The question for Si3Ge3N8 (C2) is at which biaxial strain in the (010) plane its strain normal to the plane reaches -1.1 %, within 0.2 %. We answer it with PET-OMat-S calculations in UPET. The calculations can only be run at the following settings: -2, -1, +1 and +2 %.

Our first run is at -2 %. It gives 2.1 %. Our current result is too high. We know from physics that a crystal that is stretched in a plane usually gets thinner across it. This points to +1 % as the next setting, and the calculation gives -1.0 %. This agrees with the target within the tolerance, which concludes the search.